## Finding a target elastic constant C11 among crystals that contain tellurium

Finding which of the 10 crystals that contain tellurium has an elastic constant C11 of 65 GPa, within 2 GPa, meant calculating the candidates one after the other, which I did with PET-MAD-S 1.6 in UPET.

The table below lists the volume per atom of each candidate, taken from earlier calculations.

| candidate | structure | volume per atom (Å³) |
|---|---|---|
| NbRe3Te4S4 | R3m | 22.1 |
| AlCuTe2 | R-3m | 22.7 |
| Cd5HgTe3S3 | P3m1 | 30.2 |
| MgZn3Te2Se2 | P3m1 | 26.7 |
| Ta4AlTe4Se4 | F-43m | 25.7 |
| Hg6TeSe2S3 | P3m1 | 28.8 |
| Zn3TeSeS | P3m1 | 23.5 |
| HfRuTe | half-Heusler | 20.5 |
| Zn5Te2Se2S | R3m | 24.3 |
| GaInTe2 | P4/mmm | 27.8 |

Earlier results for crystals that contain tellurium show that those with a larger volume per atom mostly have a lower elastic constant C11, and I used this to guide the choice.

To begin with I took MgZn3Te2Se2, which gave 77 GPa. That is too high, so next I took a crystal with a larger volume per atom: GaInTe2, whose volume per atom is 27.8 Å³. It gave 70 GPa. From a straight line through the last two results I estimated a volume per atom of about 28.6 Å³, and Hg6TeSe2S3, at 28.8 Å³, was the closest one still untried. Its result was 66 GPa. This is therefore the crystal the search was meant to find, reached after three runs.